Selection of a crystal by minimum direct gap from crystals of three elements

Target: a minimum direct gap of 2.0 eV, within 0.1 eV, among 9 crystals of three elements. Each candidate is calculated in turn with HSEsol in VASP. All structures had been relaxed with HSE06 before these calculations. The candidates, with their known mean atomic mass:

| candidate | structure | mean atomic mass (u) |
|---|---|---|
| V2Zn2O7 | C2/m | 31.33 |
| AlAgTe2 | I-42d | 97.51 |
| Si3GeC2 | Cmc2_1 | 30.15 |
| KTlO | C2/m | 86.49 |
| ZrGeO3 | cubic perovskite | 42.37 |
| NbAlO4 | P2_12_12 | 30.65 |
| Ca2HfSe4 | I4/mmm | 82.08 |
| SiGeO4 | I-4 | 27.45 |
| TaNO | P2_1/c | 70.32 |

For crystals of three elements, earlier results show that a higher mean atomic mass mostly goes with a smaller minimum direct gap, and the choice of candidates follows this.

SiGeO4 comes first and gives 6.8 eV.

The result is too high. Next is AlAgTe2, whose mean atomic mass is higher (97.51 u), giving 2.0 eV.

This crystal satisfies the target within tolerance and is the one sought.